# A target band gap among crystals that contain potassium

Among 11 crystals that contain potassium, I looked for one with a band gap of 1.9 eV, within 0.2 eV. I calculated the band gap with HSE06@PBE in GPAW, one candidate at a time. The geometries were relaxed with PBE in a separate step before I ran these calculations. The mean atomic mass of each candidate was already known. I list it below.

```
candidate                 mean atomic mass (u)
K2ICl (R-3m)                             60.14
KZnF3 (cubic perovskite)                 32.29
RbKBi2O4 (C2)                            75.82
KAs4ClO6 (P6/mmm)                        39.19
KClO3 (R3m)                              24.51
K6HgTe4 (P6_3mc)                         85.96
K3As (P6_3/mmc)                          48.05
K2CdSiSe4 (I-4)                          66.82
KNaTaNbO6 (Pmm2)                         43.19
K4GeCS6 (P-62m)                          36.12
K4SnO4 (P-1)                             37.68
```

The choice of candidates follows earlier results for crystals that contain potassium: there, those whose mean atomic mass is higher mostly have a band gap that is smaller.

The search began with K2ICl, which gave a band gap of 4.6 eV. Since the result was too high, the next candidate needed a higher mean atomic mass. I chose K6HgTe4, with 85.96 u, and got 2.0 eV. This crystal is the one I was looking for, so the search ends here.